**Lattice parameter a of Si3GeO8 (C2/m) as a function of share of Si replaced by Hf**

The workflow varies the share of Si replaced by Hf for Si3GeO8 (C2/m). It stops when the calculated lattice parameter a is within 0.040 Å of 8.865 Å. All runs use PBEsol in Quantum ESPRESSO. Runs are possible only at the following settings: 0, 33.3, 66.7 and 100 %.

Run one uses 33.3 %. It yields 8.643 Å. The value is too low. One run is not enough to know which way to go. A second run at 66.7 % provides this. It gives 8.886 Å. The result matches the target of 8.865 Å within the tolerance. No further runs are needed.